At which biaxial strain in the (10-10) plane does the volume per atom of Si3N4 (P31c) reach 10.416 Å³, within 0.020 Å³? Calculations with MACE-MPA-0 in MACE 0.3.16 are used to find it. Only the settings -2.4, -1.6, -0.8 and 0 % are available for runs.

At −0.8 %, the result is 10.527 Å³. The result so far is too high, and stretching a crystal usually gives it more volume. This points to −1.6 %. Result: 10.412 Å³. At −1.6 %, the result is 10.412 Å³, which meets the target of 10.416 Å³. This took two runs.